This search goes through 13 crystals of three elements one at a time, calculating the band gap with HSE06 in the unnamed code, until one reaches 1.87 eV within 0.30 eV. The mean atomic mass is already known for each candidate:

| candidate | mean atomic mass (u) |
|---|---|
| GaGeTe (R-3m) | 90 |
| GaInP2 (P-4m2) | 62 |
| KMgF3 (cubic perovskite) | 24 |
| NaTlS2 (P-4m2) | 73 |
| GaBAs2 (I-42d) | 58 |
| Sn2TeS (P4/mmm) | 99 |
| BaTiO3 (R3m) | 47 |
| Ga3BAs4 (Amm2) | 65 |
| CdHgS2 (P-4m2) | 94 |
| KYSe2 (P4/mmm) | 71 |
| PbTiO3 (cubic perovskite) | 61 |
| LiAlO2 (R-3m) | 16 |
| RbZnF3 (cubic perovskite) | 42 |

Going by earlier results for crystals of three elements, candidates with a higher mean atomic mass should mostly have a smaller band gap, so the choice is made on that basis. The search starts with KYSe2, giving 0.84 eV. Since the value falls short, we chose GaInP2, with a lower mean atomic mass of 62 u, and obtained 1.78 eV. This crystal matches the target of 1.87 eV, and the search stops.